Adjusting biaxial strain in the (110) plane to obtain a given Drude plasma energy for W (bcc)

Aim: the biaxial strain in the (110) plane that brings the Drude plasma energy of W (bcc) to 7.600 eV, within 0.004 eV. Method: PBEsol in the unnamed code. My calculations are restricted to the settings 0, +0.75, +1.5 and +2.25 %, so I cannot evaluate any value in between.

The first run, at 0 %, gives 7.800 eV. Because the starting setting was already at the edge of the range and its result was too high, the search can only move in one direction. I take +0.75 % and obtain 7.707 eV. A straight line through the last two runs reaches the target at about +1.61 %. The nearest available setting is +1.5 %, which gives 7.598 eV. That meets the target of 7.600 eV within the tolerance, and the search ends after three runs.